Among 8 crystals with the half-Heusler structure, we search for one whose band gap is 3.37 eV within 0.10 eV. The candidates are calculated one by one with G0W0@LDA, using ABINIT. Before these calculations, the structures were relaxed with a different method, r2SCAN. Each candidate's mean atomic mass is already available and is shown in the table.

| candidate | mean atomic mass (u) |
|---|---|
| ZrTeO | 78.27 |
| NbFeSb | 90.17 |
| RbNaSe | 62.48 |
| ZrSO | 46.43 |
| KNaSe | 47.02 |
| TaFeSb | 119.52 |
| NbFeBi | 119.24 |
| CsNaSe | 78.29 |

In crystals with the half-Heusler structure, as earlier results show, the band gap mostly decreases as the mean atomic mass becomes higher. This served as our guide in the search.

The search begins with CsNaSe. Its band gap is 2.62 eV.

The last result falls short, so we go to RbNaSe, where the mean atomic mass is lower (62.48 u). The calculation gives 3.08 eV.

The next candidate is chosen with a straight line through the last two results, which meets the target at a mean atomic mass of about 52.51 u. This is closest to KNaSe (47.02 u), which gives 3.37 eV.

This is the crystal we were looking for, so the search ends here.